Target effective electron mass within crystals that contain silver

This entry searches 12 crystals that contain silver for an effective electron mass of 0.35 mₑ. A deviation of 0.01 mₑ is accepted. Each candidate is calculated in turn with r2SCAN in the unnamed code. The following table shows the band gap for each candidate. The values come from earlier calculations.

\begin{tabular}{lrr}
\hline
candidate & structure & band gap (eV) \\
\hline
GaInAg2TeSe3 & P1 & 0.617 \\
Ag5BrCl4 & I4/mmm & 1.154 \\
AlAgSiS4 & I-4 & 3.355 \\
AgInTe2 & I-42d & 0.549 \\
InCd2AgSe4 & I-42m & 0.667 \\
AlAgTeSe & I2\_12\_12\_1 & 1.607 \\
Na6AgAuO4 & Cmmm & 2.113 \\
Ag2HIO & Pnma & 1.722 \\
Cs2InAgBr6 & Fm-3m & 0.763 \\
Cs3K2AgSb2 & R-3m & 1.519 \\
ZnCuAgSiS4 & I-4 & 1.538 \\
GaInAg2Se4 & P222\_1 & 0.607 \\
\hline
\end{tabular}

For crystals that contain silver, the band gap and the effective electron mass tend to rise together. A larger band gap usually means a larger effective electron mass. The search uses this pattern. The calculation for AgInTe2 comes first. Its effective electron mass is 0.06 mₑ. This is below the target. The next candidate should have a larger band gap. The choice is Cs3K2AgSb2 (1.519 eV), which gives 0.21 mₑ. If the last two results are joined by a straight line, the target corresponds to a band gap of roughly 2.424 eV. Among those not yet calculated, Na6AgAuO4 (2.113 eV) is nearest, and the result is 1.15 mₑ. The linear estimate from the last two results is a band gap of roughly 1.607 eV. AlAgTeSe, with 1.607 eV, is the closest of those left, and its result is 0.16 mₑ. The last two results, joined by a straight line, suggest a band gap of about 1.704 eV. Among those left, Ag2HIO (1.722 eV) is closest, and it gives 0.35 mₑ. This is the crystal sought. The search stops after five runs.